Density of ZrN (NiAs type) as a function of strain along [1-100] under uniaxial stress

Target: a density of 7.28 g/cm³ for ZrN (NiAs type), within 0.01 g/cm³. Setting: strain along [1-100] under uniaxial stress. Method: PBE in VASP. For this, the options are -3, -2, -1 and 0 %, with nothing outside that list.

The search opens with a run at 0 %. The result is 7.20 g/cm³. The current value is too low. It is known that stretching a crystal usually lowers its density, so −2 % is the sensible next setting. It gives 7.28 g/cm³. After two runs, the target is met at −2 %, where the result is 7.28 g/cm³.